For CdSnO3 (R32), we look for the biaxial strain in the (11-20) plane at which the mean nearest-neighbour distance comes to 2.1160 Å, allowing a deviation of 0.0005 Å. Each run uses PBEsol in VASP. Calculations are available only at the following settings: -1.6, -0.8, 0, +0.8 and +1.6 %.

A first calculation at 0 % returns 2.1145 Å.

Physics tells us that stretching a crystal usually moves its atoms apart. With the current value too low, the search moves to +0.8 %, which gives 2.1158 Å. With this result inside the tolerance, the search ends after two runs.